## Dependence of the mean nearest-neighbour distance of TaSiC2 (P6_3mc) on biaxial strain in the (0001) plane

At what biaxial strain in the (0001) plane does the mean nearest-neighbour distance of TaSiC2 (P6_3mc) come to 1.969 Å, within 0.001 Å? Calculations with PET-MAD-S 1.6 in UPET answer this. Results are available solely for 0, +0.75, +1.5 and +2.25 %.

Run one, at 0 %, gives 1.954 Å. The result is too low, and because stretching a crystal usually moves its atoms apart, the correction points toward +1.5 %. The run there gives 1.965 Å. A straight line through the last two runs reaches the target at about +2.05 %, and the nearest available setting, +2.25 %, gives 1.970 Å. The target of 1.969 Å is thus met within the tolerance.